Which of these 10 point defects in crystals that contain lead has a substitution energy of 7.4 eV, within 0.1 eV? I calculate the substitution energy one candidate at a time, with HSE06 in the unnamed code. I start from the distances to the site's neighbours calculated earlier for each candidate.

| candidate | crystal structure | defect | mean distance to neighbours (Å) |
|---|---|---|---|
| Sn3PbTe4 | Cmmm | Cl-doped, cell of 32 atoms | 3.23 |
| PbTiO3 | P4mm | As-doped, cell of 40 atoms | 1.92 |
| PbTe | rock salt | Mg-doped, cell of 32 atoms | 3.09 |
| Ti3Pb2O8 | C2/m | Sb-doped, cell of 26 atoms | 1.98 |
| PbS | rock salt | Ni-doped, cell of 32 atoms | 2.94 |
| PbSe2 | I4/mcm | S-doped, cell of 24 atoms | 2.23 |
| PbSe | rock salt | Ru-doped, cell of 54 atoms | 2.63 |
| Mg3Pb4Se4S3 | R3m | Sb-doped, cell of 42 atoms | 2.98 |
| SnPb3Se4 | Pmn2_1 | Ge-doped, cell of 32 atoms | 3.01 |
| HfPbO3 | R3c | Ag-doped, cell of 30 atoms | 2.67 |

Previous results for point defects in crystals that contain lead link distance to the site's neighbours and substitution energy. Those with a larger distance to the site's neighbours mostly have a lower substitution energy, and I choose on that basis.

The first calculation, for Cl-doped Sn3PbTe4, gives 0.0 eV.

That is below the target. Next is As-doped PbTiO3, with a smaller distance to the site's neighbours of 1.92 Å. Result: 7.4 eV.

That matches 7.4 eV, so the search ends here.